The question addressed here is at which biaxial strain in the (0001) plane the mean nearest-neighbour distance of GaInSbAs (R3m) reaches 2.5752 Å, within 0.0020 Å. It is answered by LDA calculations in VASP 6.6.1. Within the present scheme, calculations are possible exclusively at -2, -1, 0, +1 and +2 %.

Starting at 0 %, the calculation returns 2.5852 Å.

The current value is too high. It is known that stretching a crystal usually moves its atoms apart. The search therefore moves to -2 %, which yields 2.5640 Å.

A straight line through the last two runs reaches the target at about -0.9 %. The nearest available setting, -1 %, gives 2.5745 Å.

Since this is within the tolerance, the search terminates here, having required three runs.